Among 11 crystals with the half-Heusler structure, one with a net spin moment per atom of 0.264 μB, within 0.060 μB, is sought. Candidates are calculated one at a time with PBEsol in VASP.

From earlier calculations, the volume per atom of every candidate is already known.

| candidate | volume per atom (Å³) |
|---|---|
| TmNiAs | 17.9 |
| GdNiBi | 22.1 |
| VNiSb | 16.4 |
| TmNiP | 16.7 |
| CoNiSi | 12.3 |
| TmNiSb | 20.5 |
| MnCoPb | 18.1 |
| LiTbPb | 24.2 |
| MnPtAs | 17.3 |
| VNiSi | 13.3 |
| TmNiBi | 21.8 |

Among crystals with the half-Heusler structure, a larger volume per atom mostly goes with a larger net spin moment per atom, according to earlier results. The choice of candidate follows this. The first candidate is MnCoPb, and its net spin moment per atom comes out as 1.141 μB. That lies above the target. Choosing a smaller volume per atom leads to VNiSi, at 13.3 Å³, which gives 0.291 μB. This crystal is the one that was looked for, so the search ends here.